Finding the biaxial strain in the (001) plane at which Co2PtIr (C2/m) reaches a wanted density

Using VASP with PBEsol, we search for the biaxial strain in the (001) plane at which the density of Co2PtIr (C2/m) equals 15.984 g/cm³, allowing 0.030 g/cm³. Runs can be performed at -1, 0, +1 and +2 %, but not at any intermediate setting.

Starting at 0 %, we obtain 16.391 g/cm³. The result so far is too high. Since stretching a crystal usually lowers its density, we move to +2 %, which gives 15.995 g/cm³. This matches the target of 15.984 g/cm³ within the tolerance, so the search ends.